Goal: find which of 10 films with (111) faces has an electron affinity of 4.335 eV, within 0.200 eV. We calculate the electron affinity one candidate at a time with LDA in GPAW. For each candidate, the mean nearest-neighbour distance is already known from earlier calculations. The table collects these values.

| candidate | crystal structure | film | mean nearest-neighbour distance (Å) |
|---|---|---|---|
| Cs2GeCl6(111) | Fm-3m | 11.4 Å | 2.5550 |
| CsCuGeCl6(111) | – | 11 Å, Cu at the surface | 2.3121 |
| CsAgGeCl6(111) | – | 11 Å, Ag at the surface | 2.4339 |
| SnF2(111) | fluorite | 16.7 Å | 2.3187 |
| CsLiGeCl6(111) | – | 11 Å, Li at the surface | 2.4260 |
| Cs2SnCl6(111) | Fm-3m | 17.3 Å | 2.6696 |
| K2Se(111) | antifluorite | 12.9 Å | 3.2172 |
| Cs2TeCl6(111) | Fm-3m | 5.8 Å | 2.7313 |
| Li3Sb(111) | Cu3Au type | 4.7 Å | 2.7810 |
| K2S(111) | antifluorite | 16.6 Å | 3.1062 |

Earlier results for films with (111) faces show that those with a larger mean nearest-neighbour distance mostly have a smaller electron affinity. This guides the choice of candidates.

1. Cs2GeCl6(111) goes first, with an electron affinity of 4.616 eV.
2. Too high. We pick Cs2SnCl6(111) with a larger mean nearest-neighbour distance of 2.6696 Å and obtain 4.452 eV.

This crystal fits 4.335 eV, so the search closes after two runs.